Screening films that contain gallium for a target electron affinity

Using VASP 6.6.1 with HSE03, 13 films that contain gallium are screened one at a time for an electron affinity of 3.84 eV, within 0.06 eV. Structures used here had been relaxed beforehand with PBEsol. Below are the candidates with their band gap, obtained in earlier calculations.

| candidate | crystal structure | film | band gap (eV) |
|---|---|---|---|
| Al4GaP5(11-20) | R3m | 5.8 Å | 0.884 |
| GaIn2As3(100) | I-4m2 | 8.4 Å | 1.385 |
| GaCu2BSe4(100) | I-4 | 10.8 Å | 0.717 |
| GaIn2AsP2(11-20) | P3m1 | 8.2 Å | 1.665 |
| Al2GaSb2As(100) | Imm2 | 4.2 Å | 1.993 |
| AlGa3Sb4(010) | Cm | 10.8 Å | 0.893 |
| GaAs(110) | zinc blende | 8.0 Å | 1.446 |
| GaInAs2(11-20) | R3m | 10.4 Å | 1.203 |
| GaInSb2(11-20) | P3m1 | 4.5 Å | 1.721 |
| AlGaInAs3(10-10) | – | 7 Å, As at the surface | 1.440 |
| Al2Ga2In2Sb3As3(10-10) | – | 7 Å, Sb at the surface | 0.624 |
| Ga3As2P(100) | Imm2 | 3.9 Å | 2.162 |
| Al2GaP2N(11-20) | P3m1 | 7.3 Å | 2.091 |

As earlier results for films that contain gallium show, a larger band gap usually means a smaller electron affinity. Candidates are chosen with this in mind.

A first calculation for Al2GaSb2As(100) returns 3.54 eV. With the result too low, the search moves to GaIn2AsP2(11-20), whose band gap is 1.665 eV, a smaller value. It yields 3.77 eV. A straight line through the last two results puts the target at a band gap of about 1.565 eV. Of the remaining candidates, GaAs(110) comes nearest (1.446 eV), and it gives 3.82 eV. The crystal meets the requirement, so no further candidates are checked. Total: three runs.